For SiGe (P3m1), the strain along [11-20] under uniaxial stress is sought at which the volume per atom equals 21.773 Å³ within 0.020 Å³. All runs use SCAN in VASP. The data cover the settings 0, +1.2, +2.4 and +3.6 % and no others.

The search begins at 0 %, with a result of 21.318 Å³. It is known that stretching a crystal usually gives it more volume. With the current value too low, the next run uses +1.2 % and yields 21.477 Å³.

The last two runs, joined by a straight line, point to roughly +3.4 %. +3.6 % is the closest setting available and yields 21.785 Å³. Here the result is close enough to 21.773 Å³ to fall within the tolerance, which ends the search.